Which of 9 films that contain phosphorus has a minimum direct gap of 0.795 eV, within 0.060 eV? To answer this, the minimum direct gap is calculated for one candidate at a time with PBE+D4 in CP2K 2026.2. Earlier calculations provide the mean nearest-neighbour distance of every candidate, as listed in the following table.

| candidate | crystal structure | film | mean nearest-neighbour distance (Å) |
|---|---|---|---|
| Cd2AsP(010) | – | 8 Å, P at the surface | 2.4672 |
| InP(110) | – | 10 Å, P at the surface | 2.5406 |
| P3N5(100) | Imm2 | 5.2 Å | 1.5782 |
| In3SbP2(010) | Imm2 | 13.1 Å | 2.6033 |
| GaP(110) | zinc blende | 9.6 Å | 2.3435 |
| In5Sb2P3(110) | – | 10 Å, Sb at the surface | 2.5790 |
| In5P3N2(110) | – | 10 Å, N at the surface | 2.3454 |
| BP(11-20) | wurtzite | 4.8 Å | 1.8930 |
| In5As2P3(110) | – | 10 Å, As at the surface | 2.5549 |

In earlier results for films that contain phosphorus, a smaller minimum direct gap was mostly found where the mean nearest-neighbour distance was larger. This relation, limited to films that contain phosphorus, is used to select candidates.

For In3SbP2(010), the first candidate, the minimum direct gap comes out at 0.434 eV. Since the result falls short of the target, In5P3N2(110) is chosen next for its smaller mean nearest-neighbour distance of 2.3454 Å. Its value is 0.223 eV. With In5P3N2(110) the result moves the wrong way, so the mean nearest-neighbour distance is only a rough guide. The search continues from here. Since the result falls short of the target, BP(11-20) is chosen next for its smaller mean nearest-neighbour distance of 1.8930 Å. Its value is 0.788 eV. The crystal sought has therefore been found, after three runs.